We're looking among 14 crystals that contain oxygen for one with a band gap of 3.1 eV, give or take 0.2 eV. Each candidate is calculated with PBE in GPAW, one after the other. Just so it's clear, the relaxation of the structures was done earlier, with PBEsol. What we already know for every candidate is the mean atomic mass, listed here.

<table>
<tr><th>candidate</th><th>structure</th><th>mean atomic mass (u)</th></tr>
<tr><td>BaCaSn2O6</td><td>P4/mmm</td><td>51.08</td></tr>
<tr><td>KLaZrBiO6</td><td>F-43m</td><td>57.42</td></tr>
<tr><td>SiGeSn2O8</td><td>Pmmm</td><td>38.84</td></tr>
<tr><td>ZrSO</td><td>P2_13</td><td>46.43</td></tr>
<tr><td>Mg3Zn2O5</td><td>C2/m</td><td>28.37</td></tr>
<tr><td>Al3InO6</td><td>R3</td><td>29.18</td></tr>
<tr><td>ZrTiO4</td><td>P2/c</td><td>33.85</td></tr>
<tr><td>Ce2BiO2</td><td>I4/mmm</td><td>104.24</td></tr>
<tr><td>HfWO4</td><td>P4/mmm</td><td>71.05</td></tr>
<tr><td>TiZnO3</td><td>C2/m</td><td>32.25</td></tr>
<tr><td>Al2O3</td><td>Pbcn</td><td>20.39</td></tr>
<tr><td>TiWO4</td><td>Pc</td><td>49.28</td></tr>
<tr><td>Ba2SrZr3O9</td><td>Cmmm</td><td>52.00</td></tr>
<tr><td>GaAgSO</td><td>P3m1</td><td>56.41</td></tr>
</table>

For crystals that contain oxygen, the mean atomic mass and the band gap have mostly moved in opposite directions in earlier results: a higher mean atomic mass, a smaller band gap. That tells us where to look next.

The first candidate is GaAgSO, which gives 0.0 eV. Too low. We go to a lower mean atomic mass and take Al2O3, whose mean atomic mass is 20.39 u. That gives 5.5 eV. If we draw a straight line through the last two points, the target sits at a mean atomic mass near 36.11 u. The closest remaining candidate is ZrTiO4, at 33.85 u, which gives 2.7 eV. Fitting a straight line through the last two results gives a mean atomic mass near 31.93 u. We pick TiZnO3, at 32.25 u, the nearest one left, and get 3.0 eV. This result falls within the tolerance, which makes this crystal the one being looked for.